Among 11 crystals that contain germanium, the aim is to find one whose minimum direct gap is 1.88 eV, within 0.10 eV. Each candidate is calculated in turn with rev-vdW-DF2 using VASP 6.6.1.

The candidates and their mean nearest-neighbour distance, as found in earlier calculations, are as follows.

| candidate | structure | mean nearest-neighbour distance (Å) |
|---|---|---|
| Mg2ZnGe3O6 | Pm | 1.940 |
| GeO | Pnma | 1.940 |
| Zn5Ge3O8 | Cm | 1.988 |
| HfGeTe4 | Cmc2_1 | 2.758 |
| Ge2SbS2I3 | Cmcm | 2.754 |
| Ge3SnO6 | R3 | 1.958 |
| GeSnBi4Se8 | C2/m | 2.875 |
| SiGeO4 | P-4m2 | 1.722 |
| CaGeCl4 | P4/nmm | 2.636 |
| GeO | P4/nmm | 2.081 |
| CaGeCS | Pmm2 | 2.196 |

Among crystals that contain germanium, a larger mean nearest-neighbour distance has mostly gone with a smaller minimum direct gap in earlier results, and the search uses this as a guide.

The search starts with Ge2SbS2I3, whose minimum direct gap comes out as 0.73 eV.

To bring the value up, a crystal with a smaller mean nearest-neighbour distance is chosen: CaGeCS, at 2.196 Å. It gives 0.70 eV.

The result for CaGeCS does not follow the rule of thumb and lies further from the target. Other factors besides the mean nearest-neighbour distance play a part, and the search goes on. Since the value is too low, the search turns to a smaller mean nearest-neighbour distance, choosing SiGeO4 (1.722 Å). It gives 3.18 eV.

On a straight line through the two latest results, the target corresponds to a mean nearest-neighbour distance near 1.970 Å. Next is Ge3SnO6, the closest of those left at 1.958 Å. It gives 3.18 eV.

That is too high, so a crystal with a larger mean nearest-neighbour distance comes next: GeO (P4/nmm), whose mean nearest-neighbour distance is 2.081 Å. It gives 1.87 eV.

That matches the target of 1.88 eV, and the search stops with this crystal.